Biaxial strain in the (001) plane required for a target volume per atom in InN (rock salt)

The question addressed is at which biaxial strain in the (001) plane the volume per atom of InN (rock salt) comes to 12.37 Å³, within 0.02 Å³. It is answered with PBEsol calculations in VASP. Runs are possible only at the following settings: -2.25, -1.5, -0.75 and 0 %.

A value of 12.57 Å³ results from the initial run at 0 %.

Because stretching a crystal usually gives it more volume, and the value so far is too high, the search was moved to −0.75 %. A value of 12.46 Å³ was found.

The last two runs, joined by a straight line, point to about −1.36 %. The nearest setting that can be used is −1.5 %, where 12.36 Å³ is found.

This lies within the tolerance of the target, and the search is stopped here.